# Tuning the mean nearest-neighbour distance of CdZnS2 (P-4m2) through the strain along [110] under uniaxial stress

To find the strain along [110] under uniaxial stress at which CdZnS2 (P-4m2) attains a mean nearest-neighbour distance of 2.4047 Å, within 0.0004 Å, we performed a series of Stillinger-Weber calculations with LAMMPS. Since runs are possible only at -1, 0, +1 and +2 %, the answer is restricted to these values.

We began at 0 %, where the calculation yields 2.4021 Å. It is known that stretching a crystal usually moves its atoms apart. As the current result was too low, this pointed to +2 % as the next setting, and the run there gave 2.4080 Å. Drawing a straight line through the last two points suggests that the target is reached at roughly +0.9 %. At the nearest available setting, +1 %, the calculation yields 2.4048 Å. This value lies within the tolerance, so the search was complete after three runs.